We seek the biaxial strain in the (001) plane at which Zn2SnO4 (Pbam) has a band gap of 1.98 eV, within 0.01 eV. The calculations use r2SCAN in VASP. We can run the calculation at -0.5, 0, +0.5 and +1 %, and at no other setting.

We start at 0 %. The result is 1.95 eV.

Too low. A single run cannot show the direction. The next run is at +1 %. It yields 1.87 eV.

From the last two runs, a straight line gives about -0.38 %. We take -0.5 %, the nearest setting. It returns 1.98 eV.

That lies within the tolerance. The search took three runs.